Which of 10 crystals of space group C2/m reaches a band gap of 3.4 eV, within 0.1 eV? To answer this, the band gap is calculated with rVV10 in Quantum ESPRESSO, one candidate after another. The geometries were not relaxed anew here, but taken from an earlier relaxation with r2SCAN. The mean atomic mass of each candidate is already known and is listed in the table below.

```
candidate,mean atomic mass (u)
WPb2O5,84.78
TaNbC2,74.47
Pb4Te3S,155.46
HfTaC2,95.87
RbAuI3,132.63
MoPb2O5,73.79
HfTa3C2,124.23
NbGaO4,37.77
YNbO4,40.97
TiTa3C2,102.46
```

Earlier results for crystals of space group C2/m show that those with a higher mean atomic mass mostly have a smaller band gap, and this trend guides the choice of candidates.

For the first candidate, WPb2O5, the result is 2.8 eV. The result is too low, so a candidate with a lower mean atomic mass is needed, and MoPb2O5, at 73.79 u, gives 2.7 eV. Contrary to what the rule of thumb suggests, the value for MoPb2O5 lies further from the target, and the mean atomic mass clearly does not account for everything. The search proceeds nonetheless. With the value too low, the next choice is YNbO4, which has a lower mean atomic mass of 40.97 u and gives 3.4 eV. The search therefore ends with this crystal, which matches the target of 3.4 eV after three runs.